**Finding a crystal with a chosen density among crystals of space group Amm2 that contain nitrogen**

Among 14 crystals of space group Amm2 that contain nitrogen, I looked for one with a density of 4.07 g/cm³, within 0.07 g/cm³. I calculated the density with PBE+D3(BJ) in VASP, one candidate at a time. For all candidates the mean atomic mass was known beforehand, as listed here.

| candidate | mean atomic mass (u) |
|---|---|
| Al3Ga3P2N4 | 34.0 |
| B2AsN | 27.6 |
| AlB2N3 | 15.1 |
| Al2B4SbN5 | 24.1 |
| AlB5PN5 | 15.2 |
| VBiBr2N2 | 74.6 |
| AlB5P3N3 | 18.0 |
| ScB7N8 | 14.5 |
| Al2B4P3N3 | 19.3 |
| Al2GaBN4 | 23.8 |
| ScAl2BN4 | 20.7 |
| InB5P2N4 | 23.9 |
| Ga2B4P3N3 | 26.5 |
| B5SbN6 | 21.7 |

The choice of candidates follows earlier results for crystals of space group Amm2 that contain nitrogen: there, those whose mean atomic mass is higher mostly have a density that is higher as well. I started with Ga2B4P3N3, whose density came out as 3.12 g/cm³. The value lies below the target, so I went on to Al3Ga3P2N4, whose mean atomic mass is higher (34.0 u). It gave 4.04 g/cm³. The value is close enough to 4.07 g/cm³, so this crystal is the one I wanted, found after two runs.